The aim here is to find which of 11 films with (100) faces has an ionisation energy of 7.90 eV within 0.20 eV, calculating the ionisation energy with LDA in SIESTA for one candidate at a time. Previous calculations supply the band gap for all candidates, listed in the table that follows.

```
candidate,crystal structure,film,band gap (eV)
Ca4SbPO(100),I4mm,9.1 Å,0.635
ZnO(100),P4_2/mnm,5.5 Å,1.770
TiO2(100),Pbcn,6.9 Å,2.547
ZnSiO3(100),C2/m,11.8 Å,1.743
ZnHg2Te2Se(100),Imm2,8.8 Å,0.911
SnSiO4(100),P-42_1m,8.9 Å,1.825
GeO2(100),rutile,6.7 Å,2.086
HfWO4(100),P4/nmm,3.5 Å,0.225
ZrO2(100),P4_2/nmc,8.9 Å,3.091
AlGaInAs3(100),–,"8 Å, As at the surface",1.011
CaMnO3(100),Pnma,5.3 Å,0.531
```

Among films with (100) faces, a larger band gap has mostly gone along with a higher ionisation energy in earlier results, which served as a guide in this search.

GeO2(100) is taken first, and its ionisation energy comes to 8.57 eV.

Since the result lies above the target, the next candidate has a smaller band gap. It is ZnO(100), at 1.770 eV, and it gives 5.66 eV.

A straight line through the last two results puts the target at a band gap of about 2.013 eV. Of the candidates left, SnSiO4(100) comes nearest, at 1.825 eV, and it gives 7.79 eV.

This is the crystal that was sought, and the search ends here.